Which of 10 films with (110) faces has an ionisation energy of 5.8 eV, within 0.1 eV? The ionisation energy is calculated for one candidate at a time. The calculations use PBEsol in VASP. The mean nearest-neighbour distance of every candidate is known from earlier calculations. Here they are.

| candidate | crystal structure | film | mean nearest-neighbour distance (Å) |
|---|---|---|---|
| InCuSe2(110) | I-42d | 4.1 Å | 2.420 |
| NaLaS2(110) | I4_1/amd | 4.1 Å | 2.659 |
| AlN(110) | zinc blende | 9.3 Å | 1.847 |
| InP(110) | zinc blende | 18.7 Å | 2.532 |
| RuS2(110) | Pa-3 | 7.9 Å | 2.202 |
| LaNiBi(110) | half-Heusler | 11.7 Å | 2.702 |
| AgCl(110) | rock salt | 9.6 Å | 2.657 |
| NbGaO4(110) | C2/m | 3.6 Å | 1.870 |
| Zn5S3O2(110) | – | 10 Å, O at the surface | 2.115 |
| ZnO(110) | rock salt | 6.0 Å | 2.007 |

For films with (110) faces, earlier results link two properties. When the mean nearest-neighbour distance is larger, the ionisation energy is mostly lower. The search follows this trend.

The first calculation is for NaLaS2(110). It gives an ionisation energy of 4.9 eV. The result is below the target. A crystal with a smaller mean nearest-neighbour distance is needed. InCuSe2(110) has a mean nearest-neighbour distance of 2.420 Å, and it gives 5.3 eV. A linear estimate points to a mean nearest-neighbour distance of roughly 2.121 Å. Of the remaining crystals, Zn5S3O2(110) is closest, with 2.115 Å. The calculation gives 5.5 eV. The value is too low. The next crystal, ZnO(110), has a smaller mean nearest-neighbour distance: 2.007 Å. It gives 5.3 eV. This step went the wrong way. ZnO(110) was chosen for its mean nearest-neighbour distance, but the result moved away. The mean nearest-neighbour distance alone does not decide. The search continues. Since the value falls short of the target, AlN(110) was taken next because of its smaller mean nearest-neighbour distance of 1.847 Å. The result is 5.7 eV. This crystal meets the target of 5.8 eV. The search is complete.